# Crystals that contain zirconium with a given mean nearest-neighbour distance

The search seeks, among 11 crystals that contain zirconium, one with a mean nearest-neighbour distance of 1.885 Å to within 0.030 Å, calculating each candidate in turn with PBEsol in Quantum ESPRESSO.

The mean atomic mass of each candidate is already known:

| candidate | mean atomic mass (u) |
|---|---|
| ZrWO5 (I4mm) | 51 |
| Zr2HfMoN4 (Cm) | 64 |
| Zr3Hf (Cu3Au type) | 113 |
| ZrHfN2 (Pmma) | 74 |
| ZrHgSeO2 (P4/mmm) | 81 |
| ZrHfNb4N6 (C2/m) | 60 |
| ZrGa3Ir4 (Im-3m) | 134 |
| Zr8TeSe3N8 (Imm2) | 60 |
| ZrSi5C6 (P3m1) | 25 |
| ZrNbN2 (P4/mmm) | 53 |
| CaZr2PbO6 (Amm2) | 53 |

Among crystals that contain zirconium, a higher mean atomic mass has mostly gone with a larger mean nearest-neighbour distance in earlier results. The choice of candidates follows this rule. Calculation begins with Zr2HfMoN4, whose mean nearest-neighbour distance is 2.230 Å. To lower the result, ZrSi5C6, with a lower mean atomic mass of 25 u, is calculated next: 1.910 Å. This crystal meets the criterion, and the search concludes after two runs.